The aim is to find, among 12 crystals that contain niobium, one with a density of 9.978 g/cm³, within 0.300 g/cm³. Candidates are calculated one after the other with PBE in VASP 6.6.1. For each candidate, the mean atomic mass is known in advance. The table lists it.

| candidate | structure | mean atomic mass (u) |
|---|---|---|
| NbMo7 | Im-3m | 96 |
| Hf2TaNbC2N2 | R3m | 85 |
| TaNbSi2 | Pmm2 | 83 |
| LiScNb2O6 | P4/mmm | 33 |
| TaNbSi2 | P4/mmm | 83 |
| TaNbN2 | Pmmn | 75 |
| TaNb2WMo | Amm2 | 129 |
| HfNbCN | P4/mmm | 74 |
| Nb2WMo3 | Cmm2 | 110 |
| HfTi2NbSi4 | Pmmm | 60 |
| TaNbMnCr3 | R3m | 81 |
| NbSiC2 | Cm | 36 |

For crystals that contain niobium, earlier results link a higher mean atomic mass to a higher density in most cases. Candidates are chosen with this in mind.

1. The first candidate is TaNbSi2 (P4/mmm). Its density comes out as 8.036 g/cm³.
2. The result falls short of the target. Next comes NbMo7, whose mean atomic mass is higher at 96 u. Result: 9.897 g/cm³.

The search ends with this crystal.